A search was made for the strain along [1-100] under uniaxial stress that brought the uniaxial stress of TlSbPF (R3m) to -0.352 GPa, within 0.060 GPa, using calculations with rev-vdW-DF2 in Quantum ESPRESSO. Runs were possible only at the following settings: -1.5, -0.75, +0.75 and +1.5 %.

The search began at -1.5 %, where the result was -0.651 GPa.

The current value was too low, and because more stretching needs more tensile stress, the search turned to the side this implied. At +0.75 % the result was 0.265 GPa.

From a linear estimate based on the last two runs, the target was expected at about -0.77 %. The next run, at -0.75 %, gave -0.312 GPa.

The value was within the tolerance, so the search concluded after three runs.